## In search of the right biaxial strain in the (001) plane: the volume per atom of CdHgSeS (Ima2)

Calculations with PET-OMAD-S, performed in UPET 0.3.1, are used to locate the biaxial strain in the (001) plane at which CdHgSeS (Ima2) has a volume per atom of 26.808 Å³, within 0.010 Å³. Calculations are available only at the following settings: 0, +1, +2 and +3 %.

A first calculation at 0 % yields 26.689 Å³. It is well established that stretching a crystal usually gives it more volume. As the current result was too low, the setting +2 % was the sensible next choice, and it returned 26.900 Å³. Drawing a straight line through the last two points places the target near +1.1 %. The run is made at +1 %, the nearest possible setting, and returns 26.806 Å³. This meets the target within the tolerance, and three runs were needed in all.